**Which of the crystals of space group P1 has the wanted maximum atomic spin moment**

I want to find, among 12 crystals of space group P1, one with a maximum atomic spin moment of 2.84 μB within 0.05 μB. Each candidate is calculated separately with PBEsol in the unnamed plane-wave code. Here is the mean nearest-neighbour distance of each candidate as known from earlier calculations.

| candidate | mean nearest-neighbour distance (Å) |
|---|---|
| FeGe2Te2Se | 2.617 |
| MgHf2CdFe4Re4 | 2.610 |
| TiV7O16 | 1.830 |
| HfTiV2O8 | 1.866 |
| Co6PtRh4Ir | 2.527 |
| HfMn3Fe3Si5Ge | 2.411 |
| HfMn3Fe3Si4Ge2 | 2.416 |
| CoCuAgRh | 2.514 |
| Ti2NbVO8 | 1.921 |
| Ti5V3O16 | 1.851 |
| Al3Co8Si5 | 2.295 |
| Co3Cu2Ag2Rh | 2.486 |

Among crystals of space group P1, a larger mean nearest-neighbour distance has mostly gone with a larger maximum atomic spin moment in earlier results, and this guides my choice.

The first candidate is TiV7O16. Its maximum atomic spin moment is 0.91 μB.

To bring the value up I need a larger mean nearest-neighbour distance, so I calculate MgHf2CdFe4Re4 (2.610 Å) and find 1.44 μB.

Since that falls short, I pick FeGe2Te2Se, with the larger mean nearest-neighbour distance of 2.617 Å. Its result is 2.85 μB.

The result is within the tolerance, so this is the crystal I wanted.